Among 11 crystals of three elements, one with a band gap of 2.10 eV (within 0.30 eV) is sought. Candidates are calculated one after the other with r2SCAN+D4 in VASP. Geometries were taken from a previous relaxation with r2SCAN. The following table lists the mean atomic mass of the candidates, which is known beforehand.

| candidate | structure | mean atomic mass (u) |
|---|---|---|
| In3AsP2 | I-4m2 | 80.22 |
| CaMgF4 | P4/mmm | 23.40 |
| Zn2SeS | P3m1 | 60.45 |
| In3SbP2 | I-4m2 | 88.03 |
| CaLiGa | P-6m2 | 38.91 |
| AlGa2As3 | Imm2 | 65.20 |
| Li2AgBi | F-43m | 82.68 |
| CuInS2 | I-42d | 60.62 |
| CsAuBr3 | I4/mmm | 113.92 |
| Ga3Sb2As | Imm2 | 87.94 |
| CaMg3F8 | Pm-3m | 22.08 |

For crystals of three elements, earlier results show that a higher mean atomic mass mostly goes with a smaller band gap. This was used to guide the choice.

The first candidate is Li2AgBi, for which a band gap of 0.00 eV is obtained. This is too low, so a crystal with a lower mean atomic mass is taken next: Zn2SeS, with a mean atomic mass of 60.45 u. It gives 2.01 eV. This crystal is thus the one that was sought, found after two runs.